### A search of crystals that contain tellurium for a specified refractive index

From 10 crystals that contain tellurium, a crystal is to be identified whose refractive index is 2.22, within 0.03. The refractive index is obtained one candidate at a time from LDA calculations in the unnamed plane-wave code. For each candidate, the band gap has already been calculated. The values are as follows.

```
candidate    structure  band gap (eV)
WTeO6              R-3           2.05
MgZnTe2          P-4m2           1.54
Mg6TeSe3S2        P3m1           1.41
Rb2TeBrCl5        I4mm           2.00
Rb2TeBr6         Fm-3m           1.58
Rb2TeBr3Cl3       Fmm2           1.75
Rb2TeCl6         Fm-3m           2.19
TeSO6              R-3           1.56
Zn4TeSe2S        I-42m           1.32
Rb2TeBr5Cl        I4mm           1.64
```

Among crystals that contain tellurium, the refractive index has in earlier results mostly fallen as the band gap rises, and the search is guided accordingly. The search begins with Rb2TeBrCl5. Its refractive index is calculated to be 2.00. The result lies below the target. The next choice is therefore Rb2TeBr3Cl3, whose band gap of 1.75 eV is smaller. Its result is 2.08. As the value falls short of the target, the next candidate should have a smaller band gap. This is Rb2TeBr6, at 1.58 eV, which gives 2.20. The result matches the target of 2.22 within the tolerance, so this crystal is the one looked for, found after three runs.